Using r2SCAN+D4 in VASP 6.6.1, we look for the share of Se replaced by S at which the band gap of Zn2TeSe (P3m1) equals 0.68 eV to within 0.01 eV. Each crystal structure was first relaxed with PBE, and the calculations started from these geometries. Keep in mind that calculations are available only at 0, 33.3, 66.7 and 100 %, so the answer has to be one of these settings.

The first run, at 33.3 %, gives 0.85 eV.

The value is above the target. With only one point we cannot yet tell the direction, so we try 100 %, which gives 0.68 eV. This meets the target of 0.68 eV within the tolerance, so no further runs are needed.